This part searches for a value of the shear strain between [100] and [001] that brings the mean nearest-neighbour distance of SiGe9 (I-4m2) to 2.4542 Å. Results within 0.0005 Å count as a match. The method is PBE+D3(BJ), and the program is CP2K 2026.2. Runs are possible only at the following settings: 0, +0.75, +1.5 and +2.25 %.

A first run is made at 0 %. It gives 2.4579 Å.

A value above the target at the end of the range leaves only one direction open. The run with +0.75 % comes next and gives 2.4544 Å. The result matches 2.4542 Å within the tolerance. So the search stops after two runs.